**Biaxial strain in the (001) plane needed to reach a target strain normal to the plane for HfIn2GeO7 (Cm)**

Using MACE 0.3.16 with MACE-MPA-0, we look for the biaxial strain in the (001) plane at which the strain normal to the plane of HfIn2GeO7 (Cm) comes to 3.2 %, to within 0.3 %. Sampling is restricted to -3, -1.5, +1.5 and +3 %, with nothing in between.

The search begins at +3 %, with a result of -3.1 %.

It is known that a crystal that is stretched in a plane usually gets thinner across it. With the current value too low, that points to +1.5 %, and the run there gives -1.6 %.

By a linear estimate, the target lies at about -3.3 %. Running at the nearest setting, -3 %, yields 3.2 %.

The target of 3.2 % is met within the tolerance, and the search is complete after three runs.

The table gives every run in order of execution.

<table>
<tr><th>strain (%)</th><th>normal strain (%)</th></tr>
<tr><td>3</td><td>-3.1</td></tr>
<tr><td>1.5</td><td>-1.6</td></tr>
<tr><td>-3</td><td>3.2</td></tr>
</table>